The aim was an in-plane stress of 1.03 GPa for Bi2Te3 (R-3m), to within 0.10 GPa, by adjusting the biaxial strain in the (0001) plane. The calculations used LDA in CP2K 2026.2. Runs are possible at -1.6, -0.8, +0.8 and +1.6 % and at no other settings.

At −0.8 %, the calculation gives −0.57 GPa. Because more stretching needs more tensile stress, and the current value is too low, the appropriate next step is +1.6 %. The run there gives 1.05 GPa. This meets the target within the tolerance. The search is complete after two runs.